# The volume per atom of Sc3InN4 (Pmmm) as a function of share of Sc replaced by Al

Using r2SCAN in the unnamed plane-wave code, we looked for the share of Sc replaced by Al at which the volume per atom of Sc3InN4 (Pmmm) comes to 11.03 Å³, allowing a deviation of 0.10 Å³. Calculations are available only at 0, 33.3, 66.7 and 100 %, so the answer is limited to these settings.

The search began at 0 %, where the value is 11.70 Å³. With the first run at an extreme setting giving too high a value, there was only one way to go, and 66.7 % was run next, giving 10.37 Å³.

A linear estimate from the last two runs points to about 34 %. We used 33.3 %, as near to this as possible, and found 10.98 Å³. With this the target of 11.03 Å³ is met within the tolerance, and the search is complete.